I look for the biaxial strain in the (0001) plane that gives GeSiC2 (P3m1) a density of 4.62 g/cm³, within 0.01 g/cm³. Method: LDA, run in SIESTA. I can only run the calculation at -1, 0, +1 and +2 %.

Starting point 0 %. Result: 4.70 g/cm³. Current result: too high. Because stretching a crystal usually lowers its density, the next setting is +2 %. It gives 4.54 g/cm³. From a straight line through the last two runs: about +1.0 %. Next run at +1 %, the closest I can use. Result: 4.62 g/cm³. That is within the tolerance, so I stop here.

The table lists every run so far, in the order of execution.

```
strain (%),density (g/cm³)
0,4.70
2,4.54
1,4.62
```